Which share of Sn replaced by Pb puts the volume per atom of FeSn2 (I4/mcm) at 21.45 Å³, within 0.20 Å³? Calculations with SevenNet-l3i5 in SevenNet settle it. Runs are only available at 0, 25, 50, 75 and 100 %.

First run at 25 %, result 20.14 Å³. Too low, but one run can't show which way to move. A second run at 0 %: 19.15 Å³. A linear estimate from the last two runs points to about 58 %, so I ran the nearest setting, 50 %: 20.97 Å³.

Right direction, but not far enough, so next is 100 %: 22.32 Å³. Drawing a straight line through the last two results gives about 68 %. At 75 %, the closest setting, the result is 21.57 Å³. This is within the tolerance, and the search is done.

For reference, here are all the runs in the order they were made.

```
share replaced (%),volume per atom (Å³)
25,20.14
0,19.15
50,20.97
100,22.32
75,21.57
```